One candidate at a time, HISS+SOC calculations in the unnamed plane-wave code give the ionisation energy of 8 films that contain selenium, until one reaches 6.10 eV within 0.06 eV. The crystal structures were relaxed beforehand with a different method, HSE06. Earlier calculations provide the band gap for the candidates as follows.

```
candidate          crystal structure    film  band gap (eV)
Mg2ZnSe2S(100)                Cmc2_1  18.5 Å            4.0
ScInSe2(11-20)                   R3m   7.6 Å            1.4
Bi2SeO6(110)                    Ccce   8.0 Å            4.2
Ag2SnTe2Se(010)               Cmc2_1  13.4 Å            1.1
Ag2SnSeS2(100)                Cmc2_1  18.3 Å            2.0
Zn4CdTeSe4(11-20)                R3m   8.2 Å            2.7
SrAgBiSe3(010)                P2_1/m   8.4 Å            1.8
GaCdSbSe(11-20)                  R3m   6.5 Å            1.6
```

Among films that contain selenium, a larger band gap mostly goes with a higher ionisation energy, according to earlier results. This guides the choice of candidates.

Calculation of ScInSe2(11-20) comes first and gives 5.21 eV.

Since the value is below the target, a crystal with a larger band gap is chosen next. This is Zn4CdTeSe4(11-20), at 2.7 eV, and it gives 6.14 eV.

The result is close enough to the target, and the search stops at this crystal.